# Selecting among crystals that contain titanium by maximum zone-centre phonon frequency without LO shift

The search covers 14 crystals that contain titanium and stops at one whose maximum zone-centre phonon frequency without LO shift is 309.2 cm⁻¹, within 20.0 cm⁻¹. Calculations use PET-OMat-S in UPET 0.3.1, one candidate per run. Earlier calculations provide the volume per atom for the candidates as follows.

```
candidate    structure  volume per atom (Å³)
Hf3Ti4TaSi8         Pm                 15.83
TiCu3            Fm-3m                 12.96
Ti2TaAl6          C222                 16.81
Ti2SiGe           Pmmm                 15.46
Ti3CrCN3            Pm                  9.42
LiTiPbH6         F-43m                 11.66
Hf3Ti2WN6           Pm                 10.78
HfTiNb2Si4          Pm                 15.74
Zr3TiZnAl3          Pm                 18.40
TiAlAs            Fdd2                 16.00
Li2TiNiS4         P2/m                 15.94
TiWSi4            F222                 13.87
TiAl2Co         Pmn2_1                 14.07
Ti2Pt2Si3Ge         Pm                 15.83
```

Among crystals that contain titanium, a larger volume per atom mostly goes with a lower maximum zone-centre phonon frequency without LO shift, according to earlier results. This guides the choice of candidates. First calculated is TiAl2Co. Its maximum zone-centre phonon frequency without LO shift comes out as 393.9 cm⁻¹. Too high. The next candidate, Ti2SiGe, has a larger volume per atom of 15.46 Å³ and gives 355.0 cm⁻¹. From the last two results, a linear estimate puts the target at about 17.10 Å³ in volume per atom. Among those left, Ti2TaAl6 is nearest at 16.81 Å³, and its result is 335.0 cm⁻¹. The result lies above the target. Next is Zr3TiZnAl3, whose volume per atom of 18.40 Å³ is larger, and the calculation gives 305.9 cm⁻¹. That is within the tolerance, which ends the search with this crystal.